We look for a crystal with an electron affinity of 4.218 eV, within 0.060 eV. There are 16 films with (010) faces to choose from. Each candidate is calculated on its own, with PBEsol in VASP 6.6.1. The table below shows the band gap for each candidate. These values come from earlier calculations.

```
candidate          crystal structure             film  band gap (eV)
PbSnS2(010)                     Amm2            8.1 Å           1.02
Ga3InAs4(010)                     Cm           10.2 Å           1.04
SnPb4Se5(010)                   R-3m            4.3 Å           1.32
CsRbSiI5Br(010)                 Imm2            4.0 Å           1.01
HfGeN2O(010)                      Cc           12.3 Å           1.90
Al2In2AsN3(010)                   Cm            7.0 Å           0.90
AlGa2InP4(010)                    Cm            7.8 Å           1.66
AlGa2As3(010)                     Cm           18.1 Å           0.81
YTaO4(010)                      P2/c            5.4 Å           4.65
Sc3AlN4(010)                  P2_1/m            6.2 Å           1.09
MgSiN2(010)                   Pna2_1            6.5 Å           2.67
Al2Ga2SbAsP2(010)                 Cm            4.0 Å           1.70
Si3Ge2Sn(010)                   Imm2  6.0 Å, H-capped           1.01
Si2Ge3Sn(010)                     Cm  4.0 Å, H-capped           1.88
In2SbAs(010)                      Cm           20.1 Å           0.30
Al2GaInP4(010)                    Cm            3.9 Å           1.97
```

Earlier results for films with (010) faces show a pattern. Those with a larger band gap mostly have a smaller electron affinity. This guides our choice.

We start with Ga3InAs4(010). Its electron affinity comes out as 4.014 eV. This is too low. So we pick a crystal with a smaller band gap: Al2In2AsN3(010), with 0.90 eV. It gives 4.331 eV. The result is too high. Next comes a crystal with a larger band gap. We take PbSnS2(010) (1.02 eV) and get 4.203 eV. So this crystal is the one we wanted. We stop.